Calculations with PBEsol in GPAW are used to find the biaxial strain in the (11-20) plane at which the mean nearest-neighbour distance of Ba2ZrTiS6 (P-3m1) equals 2.5990 Å to within 0.0010 Å. The search is confined to -3.6, -2.4, -1.2 and 0 %, since runs are possible at these settings only.

A first run at −1.2 % gives a value of 2.6179 Å. Status: the value is too high. It is known that stretching a crystal usually moves its atoms apart. Setting −3.6 % lies on the side this indicates, and its result is 2.5992 Å. The search ends here, since the result is close enough to the target. Total: two runs.